Adjusting thickness of a film with (100) faces to reach a set band gap for K2S3 (Cmc2_1)

For K2S3 (Cmc2_1), the thickness of a film with (100) faces giving a band gap of 2.30 eV within 0.03 eV is sought by calculation (r2SCAN, VASP). The calculations can be done at 3.6, 7.2, 10.8 and 14.3 Å and at no other settings.

Run 1, at 14.3 Å, gives 1.67 eV. The starting setting was the end of the available range, and its value was too low. The search can move in one direction only. Next: 7.2 Å, giving 2.03 eV.

The step was in the right direction but fell short. At 3.6 Å the result is 2.28 eV. That meets the target 2.30 eV within tolerance. Search stopped after three runs.